Goal: a magnetocrystalline anisotropy energy of -0.0151 meV/atom for MnAlCo2 (Heusler), within 0.0030 meV/atom, by choosing the biaxial strain in the (001) plane. Method: PBEsol, run in GPAW 26.7.0. Runs are available only at -1.5, -0.75, 0, +0.75 and +1.5 %.

The first run, at 0 %, gives 0.0000 meV/atom.

This value is too high. One run does not show which way to go. So a second run is made at +1.5 %, and it gives -0.0296 meV/atom.

The last two runs define a straight line. That line hits the target at roughly +0.77 %. The run at +0.75 %, the nearest setting, gives -0.0155 meV/atom.

This meets the target within the tolerance. The search took three runs.